## The biaxial strain in the (100) plane that gives Si3Ge5Sn2 (Cm) a chosen mean nearest-neighbour distance

The question here is at which biaxial strain in the (100) plane the mean nearest-neighbour distance of Si3Ge5Sn2 (Cm) reaches 2.461 Å, within 0.002 Å. It is answered with PET-OMAD-S calculations in UPET. For this question the available runs cover -1.2, 0, +1.2 and +2.4 % only.

Starting at 0 %, the calculation gives 2.447 Å.

Given that stretching a crystal usually moves its atoms apart, a result that is too low calls for a move toward +2.4 %. The run there gives 2.472 Å.

By a linear estimate from the last two runs, the target should lie near +1.3 %. Using the closest available setting, +1.2 %, gives 2.460 Å.

The value is close enough to the target of 2.461 Å, which ends the search after three runs.